Among 11 crystals of space group Cm that contain germanium, a crystal with an effective electron mass of 0.16 mₑ within 0.01 mₑ is sought. The candidates are calculated one after another with r2SCAN in the unnamed plane-wave code.

For each candidate, the minimum direct gap obtained in earlier calculations is given in the table below.

```
candidate   minimum direct gap (eV)
Al2SiGeO7                       4.6
La2SiGeO7                       4.9
Sc2SiGeO7                       5.2
In2SiGeO7                       3.2
ZrSiGeN4                        0.6
SiGeSnN4                        1.6
SiGe3Sn2N8                      1.6
Si3Ge11                         1.1
Sc2GeSnO7                       4.4
Ga2SiGeO7                       3.6
Y2SiGeO7                        5.1
```

Earlier results for crystals of space group Cm that contain germanium show that those with a larger minimum direct gap mostly have a larger effective electron mass. This trend was used to guide the choice of candidates.

For Sc2GeSnO7, the first crystal calculated, the effective electron mass comes out as 0.52 mₑ. The value is too high, and In2SiGeO7, having a smaller minimum direct gap of 3.2 eV, is therefore examined. It gives 0.32 mₑ. This result is too high, so a crystal with a smaller minimum direct gap is taken next: SiGe3Sn2N8, with a minimum direct gap of 1.6 eV. It gives 0.19 mₑ. The last two results, joined by a straight line, indicate a minimum direct gap of approximately 1.2 eV. The candidate closest to this, Si3Ge11 (1.1 eV), gives 0.16 mₑ. This crystal meets the target within the tolerance and is thus the one being looked for.